# Finding the right biaxial strain in the (100) plane for a chosen strain normal to the plane in Cd2Hg2Te3S (Pm)

At which biaxial strain in the (100) plane does the strain normal to the plane of Cd2Hg2Te3S (Pm) reach 1.52 %, within 0.30 %? Calculations with PW91 in SIESTA can answer this. Runs were possible at a fixed set of settings only. These were -2.4, -1.2, +1.2 and +2.4 %.

The search begins at −2.4 %, with a result of 3.36 %. The search tries +1.2 % next and gets −1.75 %. The reason for this choice is simple. The value was too high, and a crystal that is stretched in a plane usually gets thinner across it.

Fitting a straight line to the last two runs gives about −1.1 %. So the next run is at −1.2 %. It gives 1.70 %. The target is reached, and the search ends after three runs.